# Screening crystals that contain tantalum for a chosen basal-plane Drude plasma energy

Among 9 crystals that contain tantalum, I want the one whose basal-plane Drude plasma energy comes to 3.756 eV within 0.100 eV. The basal-plane Drude plasma energy is calculated with r2SCAN in the unnamed plane-wave code, candidate by candidate.

Earlier calculations give the following Fermi velocity for the candidates:

\begin{tabular}{lrr}
\hline
candidate & structure & mean Fermi velocity (×10⁵ m/s) \\
\hline
TaCuRhRu & P4mm & 4.1 \\
TaAlRhRu & P4mm & 4.6 \\
TaSiC2 & P3m1 & 3.4 \\
HfTaCN & P4/mmm & 9.2 \\
TaMoN2 & P-6m2 & 4.7 \\
TiTaC2 & P-6m2 & 6.3 \\
MgTaPt2 & P4/mmm & 6.7 \\
TiTa2Al & P4/mmm & 3.0 \\
TaW2 & I4/mmm & 7.9 \\
\hline
\end{tabular}

For crystals that contain tantalum, earlier results suggest that the basal-plane Drude plasma energy is mostly higher where the Fermi velocity is higher. I pick candidates on that basis.

I start with TaAlRhRu: 4.857 eV.

Too high. I switch to a lower Fermi velocity, choosing TaSiC2 at 3.4 ×10⁵ m/s: 3.805 eV.

This crystal meets the target of 3.756 eV, and the search is over.